A formation energy to order: choosing from crystals of space group P4/mmm

The task: find among 9 crystals of space group P4/mmm one whose formation energy is −0.476 eV/atom, within 0.070 eV/atom. I worked through the candidates one at a time with PBE in VASP.

For every candidate, the mean atomic mass is already known:

| candidate | mean atomic mass (u) |
|---|---|
| Ca2NbFeO6 | 32.49 |
| BaHfFe2O6 | 52.35 |
| Hf2TaNbC4 | 84.86 |
| Ta2Al5Cu | 70.04 |
| Ta2NbVC4 | 69.22 |
| NaHg2SI | 116.63 |
| LaPr3Co8P8 | 64.04 |
| ZnGeTe2 | 98.30 |
| RuW | 142.45 |

For crystals of space group P4/mmm, earlier results show a clear tendency: a higher mean atomic mass mostly comes with a higher formation energy. I let this guide the choice.

I started with Ca2NbFeO6, which gives −2.480 eV/atom. The result is below the target, so I picked NaHg2SI, whose mean atomic mass is higher at 116.63 u. It gives −0.439 eV/atom. With this, the search is over: this crystal is the one I was after.